Picking a crystal by its electron affinity among films with (001) faces

Here's the question. We have 15 films with (001) faces. Which one has an electron affinity of 2.324 eV, within 0.100 eV? We calculate the electron affinity with r2SCAN in VASP, one candidate at a time. The structures weren't relaxed with the same method. That was done beforehand with PBE. Each candidate has a known band gap from earlier calculations. They are listed below.

```
candidate    crystal structure                     film  band gap (eV)
PtSb2(001)                Pa-3                    6.5 Å          0.225
PbTe(001)            rock salt                   16.4 Å          1.170
LuN(001)                     –  10 Å, Lu at the surface          0.727
HfO2(001)             I4_1/amd                    7.9 Å          4.170
ScN(001)             rock salt                    9.0 Å          0.453
MgGeO3(001)               C2/c                   10.3 Å          2.597
SrCO3(001)                Pnma                   12.7 Å          4.437
SnF2(001)             P4_12_12                   10.6 Å          3.552
Ge(001)               P4_32_12          7.2 Å, H-capped          1.722
PbS(001)             rock salt                   18.0 Å          1.448
TaAlO4(001)               C2/m                    6.2 Å          4.786
MgS(001)             rock salt                    7.8 Å          3.391
CoSe2(001)                Pa-3                    5.8 Å          0.441
Si2Ge(001)                C2/c         16.2 Å, H-capped          0.835
ScNbO4(001)             I4_1/a                    8.0 Å          3.643
```

Here is a useful trend. Among films with (001) faces, when the band gap is larger, the electron affinity is mostly smaller. Earlier results show this. We follow it. For LuN(001), the electron affinity is 2.717 eV. That's our starting point. Above target. Next is PbS(001), whose band gap is larger, at 1.448 eV. We get 3.198 eV. The rule of thumb didn't hold for PbS(001). Its result is further from the target. The band gap alone doesn't decide it. We carry on. Since the value exceeds the target, a candidate with a larger band gap is chosen, namely MgGeO3(001) (2.597 eV). The calculation yields 4.374 eV. The result for MgGeO3(001) moved away from the target. That goes against the rule of thumb. So the band gap isn't all that counts. We keep going. As the value is too high, I went on to TaAlO4(001), whose band gap of 4.786 eV is larger. The calculation gives 2.353 eV. This crystal fits. The search ends here.